The task is to determine the share of Pt replaced by Pd that brings the density of AgAu2Pt3 (Amm2) to 13.66 g/cm³, allowing a deviation of 0.20 g/cm³. Each run is a PET-OMat-S calculation in UPET. Consider only 0, 33.3, 66.7 and 100 %, since runs at any other setting are not possible here.

A first calculation at 66.7 % gives 15.19 g/cm³. The value is above the target, and a single point gives no direction. We therefore try 33.3 %, which gives 16.66 g/cm³. Since the step increased the distance to the target, the next setting is 100 %, on the opposite side. It yields 13.71 g/cm³. This meets the target of 13.66 g/cm³ within the tolerance. The search ends after three runs.